The aim here is to identify, among 8 films that contain manganese, a crystal whose net spin moment per atom equals 0.70 μB within 0.06 μB. Candidates are calculated one after another with BLYP in SIESTA 5.4.2. The crystal structures had been relaxed beforehand with PBEsol. The candidates, together with their densities of states near the Fermi level from earlier calculations, are listed below.

| candidate | crystal structure | film | DOS within 0.2 eV of the Fermi level (states/eV per atom) |
|---|---|---|---|
| MnCoNiPd(110) | Pmm2 | 4.2 Å | 1.07 |
| MnTe2(001) | Pa-3 | 12.6 Å | 0.86 |
| MnCoSi(100) | Pnma | 5.6 Å | 0.66 |
| MnFe6(100) | C2/m | 8.7 Å | 1.11 |
| MnSi(001) | P2_13 | 6.7 Å | 0.57 |
| MnFe3NiPt(110) | P4mm | 5.4 Å | 1.15 |
| Mn2CoNi(110) | P4/mmm | 8.1 Å | 1.13 |
| V2MnFe(110) | P4/mmm | 8.0 Å | 0.88 |

The choice is guided by a trend in earlier results for films that contain manganese: those with a higher density of states near the Fermi level mostly show a larger net spin moment per atom.

The search begins with Mn2CoNi(110), whose net spin moment per atom is calculated to be 2.05 μB. This result is too high, so a crystal with a lower density of states near the Fermi level is taken next: MnTe2(001), with a density of states near the Fermi level of 0.86 states/eV per atom. It gives 0.70 μB. The result matches the target of 0.70 μB, so this crystal is the one sought.